Goal: find, among 14 crystals of space group R3m, a crystal with a maximum zone-centre phonon frequency without LO shift of 497.0 cm⁻¹, within 30.0 cm⁻¹. We run PBEsol in VASP on one candidate at a time.

From earlier calculations we already know the mean nearest-neighbour distance for every candidate. The table lists them.

```
candidate	mean nearest-neighbour distance (Å)
AlTlAsP	2.443
Al2In3As4N	2.409
CdSnAsP	2.530
ZnAlInO4	1.971
Mg2SbCl	2.630
GeS	2.557
KPCO	1.728
Zn4HgS5	2.337
Zn4CdSeS4	2.350
ZnAlPS	2.315
Si4SnC5	1.902
Al3In2As5	2.489
Si7Sn	2.374
TaVMoC2	2.100
```

Looking at earlier results for crystals of space group R3m, we see that a larger mean nearest-neighbour distance usually comes with a lower maximum zone-centre phonon frequency without LO shift. That tells us where to look.

We start with KPCO, and its maximum zone-centre phonon frequency without LO shift comes out at 1794.0 cm⁻¹. Since the result is above the target, we pick GeS with its larger mean nearest-neighbour distance of 2.557 Å. That gives 159.6 cm⁻¹. A straight line through the last two results puts the target at a mean nearest-neighbour distance of about 2.386 Å. The closest remaining candidate is Si7Sn, at 2.374 Å, and it gives 487.9 cm⁻¹. That matches the target of 497.0 cm⁻¹ within the tolerance, so this crystal is the one we wanted.